Which of 15 crystals with the Heusler structure has a volume per atom of 41.47 Å³, within 1.00 Å³? The volume per atom is calculated with WC in Quantum ESPRESSO, one candidate at a time. The following table gives the known mean atomic mass for each candidate.

| candidate | mean atomic mass (u) |
|---|---|
| ScAlAg2 | 71.92 |
| Ni2AgSn | 85.99 |
| Al2CoCu | 44.11 |
| ScCdAg2 | 93.28 |
| CrAlFe2 | 47.67 |
| Sc2ZnIr | 86.88 |
| MgScAg2 | 71.25 |
| CsK2Sb | 83.22 |
| AlFe2W | 80.63 |
| ZrFe2Sn | 80.41 |
| ZrRh2Sn | 103.94 |
| Al2CuAg | 56.34 |
| CsK2Bi | 105.02 |
| Al2CuRh | 55.10 |
| CsK2P | 60.52 |

For crystals with the Heusler structure, earlier results show that mean atomic mass and volume per atom mostly rise together: a higher mean atomic mass usually means a larger volume per atom. The choice follows from this.

First, CrAlFe2 is calculated. The result is 11.00 Å³. The value falls short of the target, which points to a crystal with a higher mean atomic mass. CsK2Bi has 105.02 u, and its calculation gives 41.31 Å³. No further crystals need to be checked, since this one is within the tolerance of the target.